### Selecting, from crystals that contain calcium, a crystal of given band gap

Among 8 crystals that contain calcium, one with a band gap of 1.703 eV within 0.090 eV is sought. Candidates are calculated one after the other with optPBE-vdW using VASP 6.6.1.

Values of the volume per atom, obtained in earlier calculations, are available for all candidates and are given below.

```
candidate          volume per atom (Å³)
Cs2Ca2AsP (P4mm)                   36.2
Cs2Ca2SbAs (P4mm)                  40.6
CaCoNiSn2 (I-4m2)                  20.8
CaF2 (fluorite)                    13.9
CaO (rock salt)                    14.2
Ca2ScBiO6 (R-3)                    13.7
CaLa2MnO6 (R-3)                    13.4
SrCa2Te3 (Immm)                    34.6
```

Among crystals that contain calcium, a larger volume per atom has generally been found to accompany a smaller band gap in earlier results. The selection of candidates is guided accordingly.

The calculation for CaF2, taken first, gives 7.171 eV. To lower the result, a candidate with a larger volume per atom is selected, namely Cs2Ca2SbAs (40.6 Å³). It yields 1.575 eV. This value is too low, so a crystal with a smaller volume per atom is considered next: Cs2Ca2AsP, whose volume per atom is 36.2 Å³. It gives 1.623 eV. The deviation from the target lies within the tolerance. This crystal is accordingly the one sought, found after three runs.